**Matching a required bulk modulus within crystals that contain iodine**

Candidates are taken from 10 crystals that contain iodine and calculated one by one with VASP 6.6.1 at the rev-vdW-DF2 level, until one has a bulk modulus within 0.6 GPa of 16.9 GPa. For each candidate, the formation energy from earlier calculations is listed below.

```
candidate  structure  formation energy (eV/atom)
PbIBr           P3m1                     -1.0380
CoI2       CdI2 type                     -0.3267
Hg2ICl          I4mm                     -0.5235
Ag2PbSbI        P3m1                     -0.1162
TlI             Cmcm                     -0.8648
Mg3ICl5         P31m                     -1.9321
La2GeI2         R-3m                     -1.4890
TlI        CsCl type                     -0.8565
SnPbI4          R-3m                     -0.8819
TlI        rock salt                     -0.8618
```

Among crystals that contain iodine, a higher formation energy has mostly gone with a higher bulk modulus in earlier results, and the search uses this.

For SnPbI4, the first candidate, the calculation gives 13.9 GPa.

Since the value is below the target, Hg2ICl is chosen for its higher formation energy (-0.5235 eV/atom). Result: 19.6 GPa.

Fitting a straight line to the last two points gives a formation energy of about -0.6933 eV/atom. TlI (CsCl type), at -0.8565 eV/atom, is the nearest match left. It yields 21.0 GPa.

The result for TlI (CsCl type) moved away from the target, contrary to the rule of thumb. Formation energy is therefore not the only factor. Since the value is above the target, TlI (Cmcm) is chosen for its lower formation energy (-0.8648 eV/atom). Result: 16.5 GPa.

The result matches 16.9 GPa, so this crystal is the one sought. The search ends after four runs.